Selecting among crystals that contain zinc by degree of spin polarisation near the Fermi level

Using LDA in CP2K, we calculate the degree of spin polarisation near the Fermi level of 8 crystals that contain zinc one by one until a value of 53 %, within 2 %, is found.

Values of mean nearest-neighbour distance for all candidates, known from earlier calculations, are collected in the table below.

| candidate | structure | mean nearest-neighbour distance (Å) |
|---|---|---|
| MnZnTe2 | P-3m1 | 2.8197 |
| ZnCo3NiCu3 | P-6m2 | 2.4384 |
| ZnNi3 | Cu3Au type | 2.4642 |
| CaMnZn | P4/nmm | 2.6700 |
| MnZn3 | Cu3Au type | 2.6129 |
| MnZnTe2 | R3m | 2.6316 |
| ZnCuO2 | P-4m2 | 1.9400 |
| ZnCo3C | Pm-3m | 1.9802 |

The choice of candidates follows a trend from earlier results for crystals that contain zinc: a larger mean nearest-neighbour distance mostly comes with a lower degree of spin polarisation near the Fermi level. The first candidate is MnZnTe2 (R3m), with a calculated degree of spin polarisation near the Fermi level of 28 %. Since the result falls short of the target, the next candidate has a smaller mean nearest-neighbour distance. This is ZnCo3NiCu3 (2.4384 Å), which gives 53 %. The search is thus complete after two runs, with this crystal as the result.